The task: find the biaxial strain in the (001) plane at which Li2O (antifluorite) has a band gap of 4.65 eV, give or take 0.01 eV. Calculations with PBEsol, run in Elk 10.4.9, will answer it. For the geometry, the structures were taken as relaxed earlier with PBE. In this tutorial, the only settings we can run are 0, +1.2, +2.4 and +3.6 %.

Our first try is at 0 %, and it gives 4.83 eV.

The first run already used a setting at the end of the range, and its value came out too high. That leaves only the settings on one side of it, so the next run uses +1.2 %. It gives 4.74 eV.

Using a straight line through the two latest results, the estimate is about +2.4 %. The closest setting we can use is +2.4 %, and it yields 4.65 eV.

This result is close enough to the target of 4.65 eV, and the search stops here after three runs.